### Rb2SnBr6 (Fm-3m): density against biaxial strain in the (001) plane

At which biaxial strain in the (001) plane does the density of Rb2SnBr6 (Fm-3m) come to 4.254 g/cm³? The answer is found by calculations with PBEsol in VASP. A deviation of up to 0.005 g/cm³ is accepted. Only the settings -2.25, -1.5, -0.75 and 0 % are available for runs.

The first run is at −2.25 %. It gives 4.356 g/cm³. The value so far is too high. Since stretching a crystal usually lowers its density, the next setting is taken from the side this points to. That setting is −1.5 %. It gives 4.322 g/cm³. The last two results define a straight line. This line meets the target at about 0.00 %. The next run uses the nearest setting, 0 %, and gives 4.257 g/cm³. The result matches the target of 4.254 g/cm³ within the tolerance. No further runs are needed.